Finding the strain along [001] under uniaxial stress that gives SiGe3O8 (C2/m) a chosen band gap

For SiGe3O8 (C2/m), the goal is a band gap of 3.13 eV, with a tolerance of 0.01 eV. The setting to vary is the strain along [001] under uniaxial stress, and each run is an r2SCAN calculation in GPAW. The available runs cover -2.4, -1.6, -0.8 and 0 % and nothing in between.

Starting from 0 %, the calculation gives 3.07 eV. The search began at one boundary of the settings, where the value proved too low. Moving to the only side left, it tries −1.6 % and finds 3.14 eV. With the target reached within the tolerance, no further runs are needed. In total the search took two runs. Exactly 3.13 eV would lie at about −1.371 %, judging by interpolation between the runs.